## Which share of Zr replaced by Hf yields the wanted bulk modulus in ZrN (rock salt)

Which share of Zr replaced by Hf gives ZrN (rock salt) a bulk modulus of 263.8 GPa? A deviation of up to 0.2 GPa is accepted. The bulk modulus is calculated with PET-OMAD-S in UPET 0.3.1. The choice of setting is limited to 0, 25, 50, 75 and 100 %.

Start at 50 %. This gives 255.1 GPa. The value is too low, and one point gives no direction. A second run at 75 % gives 263.1 GPa.

The step helped but fell short. Continuing to 100 % gives 263.7 GPa. This meets the target, 263.8 GPa, within the tolerance. The search took three runs.